Which of 13 crystals with the zinc-blende structure has a transverse speed of sound of 1.8 km/s, within 0.2 km/s? The transverse speed of sound was calculated for one candidate at a time with PET-MAD-S 1.6 in UPET.

The following table gives the previously known mean atomic mass for every candidate.

| candidate | mean atomic mass (u) |
|---|---|
| ZnS | 48.72 |
| TiC | 29.94 |
| SiC | 20.05 |
| InP | 72.90 |
| GaAs | 72.32 |
| GaP | 50.35 |
| CdSe | 95.69 |
| SiSn | 73.40 |
| BP | 20.89 |
| BAs | 42.87 |
| MgO | 20.15 |
| CuS | 47.80 |
| AlP | 28.98 |

The selection is guided by earlier results for crystals with the zinc-blende structure: in these, a higher mean atomic mass mostly goes with a lower transverse speed of sound.

Starting with AlP, the result is 4.5 km/s.

As the result exceeds the target, the search moves to a higher mean atomic mass. The next candidate, InP (72.90 u), yields 2.5 km/s.

The last two results define a straight line. It reaches the target at a mean atomic mass of about 88.27 u. Among those left, CdSe is closest, at 95.69 u, and gives 1.7 km/s.

Since the value is within the tolerance, this crystal is identified as the one sought, and no further candidates need to be examined.